A crystal with a target density among crystals of space group P6/mmm

A density of 5.96 g/cm³, within 0.50 g/cm³, is the target. The 11 candidates are crystals of space group P6/mmm, and each is calculated individually with RPBE in VASP. For all candidates, the mean atomic mass is known in advance. It is listed in the following table.

| candidate | mean atomic mass (u) |
|---|---|
| TaN | 97 |
| Ge | 73 |
| P | 31 |
| Ta | 181 |
| ZrNi3 | 67 |
| ScSi2 | 34 |
| Sr | 88 |
| HfB2 | 67 |
| TiB2 | 23 |
| ZrB2 | 38 |
| W | 184 |

Among crystals of space group P6/mmm, a higher mean atomic mass mostly goes with a higher density, as earlier results show. The search uses this to choose the next candidate.

1. Beginning with TiB2, the calculated density is 4.41 g/cm³.
2. A result that is too low calls for a higher mean atomic mass. The candidate ZrB2 has 38 u. It yields 5.98 g/cm³.

The target was 5.96 g/cm³, and this result lies within the tolerance. This crystal is therefore the one that was sought.